## Finding the pressure that gives GaSbTe2Se (R3m) the wanted lattice parameter a

Question: at which pressure does GaSbTe2Se (R3m) reach a lattice parameter a of 3.9809 Å, to within 0.0040 Å? The answer comes from r2SCAN+rVV10 calculations run in VASP 6.6.1. Keep in mind that results exist only at 0, 1, 2 and 4 GPa.

We start at 2 GPa, which gives 4.0188 Å.

So far the result is too high. We know that pressure usually shortens the lattice parameters, so the search moves to 4 GPa. That run gives 3.9806 Å.

This hits the target. The setting is 4 GPa, with a value of 3.9806 Å, found in two runs.

By interpolation between runs, the setting for exactly 3.9809 Å is about 3.98 GPa.